**Screening films with (010) faces that contain sulfur by ionisation energy**

To identify, among 13 films with (010) faces that contain sulfur, a crystal with an ionisation energy of 5.4 eV to within 0.1 eV, PBE calculations in VASP 6.6.1 are carried out for one candidate after another. From earlier work, the band gap is available for each of the candidates, and is collected in the following table.

| candidate | crystal structure | film | band gap (eV) |
|---|---|---|---|
| BiSI(010) | Pnma | 8.3 Å | 2.1 |
| Mg2TeS(010) | Cm | 4.3 Å | 3.0 |
| SbAsTe2S(010) | C2/m | 8.1 Å | 1.0 |
| Ge4SnTe4S(010) | Cm | 8.4 Å | 0.8 |
| ZnCd3Se2S2(010) | Cm | 8.4 Å | 1.6 |
| Pb6SeS5(010) | C2/m | 12.8 Å | 1.1 |
| Zn2Cd3Se3S2(010) | Cm | 8.3 Å | 1.6 |
| In2Te2S(010) | Cm | 8.5 Å | 1.3 |
| SnS(010) | Pnma | 8.0 Å | 1.1 |
| BiSb3Te4S2(010) | Cm | 6.3 Å | 0.2 |
| Pb5Se4S(010) | Immm | 6.2 Å | 1.3 |
| Zn5Te2SeS2(010) | Imm2 | 4.1 Å | 1.7 |
| InCuSeS(010) | Cc | 8.1 Å | 0.6 |

The choice is guided by earlier results for films with (010) faces that contain sulfur, in which the ionisation energy is mostly higher where the band gap is larger.

The first candidate is ZnCd3Se2S2(010), whose ionisation energy comes out at 5.8 eV. To lower the result, a candidate with a smaller band gap is needed, and Pb6SeS5(010) (1.1 eV) is calculated next, giving 4.6 eV. To raise the result, a candidate with a larger band gap is needed, and In2Te2S(010) (1.3 eV) is calculated next, giving 5.5 eV. The target of 5.4 eV is matched to within the tolerance, and the search among the crystals stops here.